## The lattice parameter c of Al4NiPt2Ir (Pmm2) as a function of share of Al replaced by Cd

I now ask what share of Al replaced by Cd brings the lattice parameter c of Al4NiPt2Ir (Pmm2) to 9.04 Å, allowing a tolerance of 0.02 Å. To find out, I carried out a series of PBEsol calculations in VASP. The available data are limited to the settings 0, 6.25, 12.5 and 25 %.

The first run, at 6.25 %, gives 8.65 Å. Being below the target, this result calls for a second run to establish the direction. At 25 % I obtain 9.04 Å. With this result inside the tolerance, no further runs are needed. The search took two runs.